Target formation energy within crystals that contain manganese

We want a crystal with a formation energy of -0.5477 eV/atom, within 0.0800 eV/atom, from a list of 11 crystals that contain manganese. Method: PBEsol, program: GPAW 26.7.0, one candidate per run. Known mean atomic mass values for the candidates:

```
candidate    structure  mean atomic mass (u)
MnFe6             C2/m                 55.72
MgMnO2            R-3m                 27.81
Li4MnF7          F-43m                 17.97
LaMnRuSi2        I-4m2                 70.22
TaMn2AlO6        Fm-3m                 41.38
MnZnO2              Cm                 38.08
MnNiP2           P-3m1                 43.89
Mn2CdNiSb2         R3m                 87.42
LaMnAl2         P4/mmm                 61.95
La4Mn3RuSi4       Pmm2                 77.82
TiMn6Al3As3      P-6m2                 52.55
```

The choice is guided by earlier results for crystals that contain manganese, where a higher mean atomic mass mostly came with a higher formation energy.

1. The first run is LaMnAl2, giving -0.1676 eV/atom.
2. Too high, so we chose TiMn6Al3As3, with a lower mean atomic mass of 52.55 u. It gives -0.2910 eV/atom.
3. From a straight line through the last two results, we'd want a mean atomic mass near 33.00 u. MnZnO2 comes nearest (38.08 u) and gives -1.3297 eV/atom.
4. Drawing a straight line through the two latest points suggests a mean atomic mass near 48.97 u. So next is MnNiP2 (43.89 u): -0.5302 eV/atom.

This is the crystal we were looking for, found after four runs.